Goal: a lattice parameter a of 3.8528 Å for W2MoO9 (P4/mmm), within 0.0020 Å, by varying the pressure. All runs use MACE-MPA-0 in MACE. Each run must use one of the following settings: 0, 1.5, 3 and 6 GPa.

A first run at 0 GPa yields 3.8579 Å. The value is too high, and pressure usually shortens the lattice parameters. The next setting is therefore 1.5 GPa, with a result of 3.8485 Å. Neither of the neighbouring settings 0 GPa and 1.5 GPa gives a result within the tolerance, although 3.8528 Å lies between their results. The nearer result is that of 1.5 GPa, 3.8485 Å. The target would be reached at about 0.8 GPa on a straight line between them.